At which pressure does the mean nearest-neighbour distance of TiPbSO2 (Amm2) reach 2.115 Å, within 0.001 Å? I answer this with optB86b-vdW calculations in VASP. Runs are available at 0, 4, 8 and 12 GPa and at no other setting.

The first calculation is at 12 GPa. It gives 2.108 Å. With the value too low, I look at what we know: pressure usually brings the atoms closer together. This points me to 8 GPa, and that run gives 2.115 Å. That is close enough to 2.115 Å, and the search ends.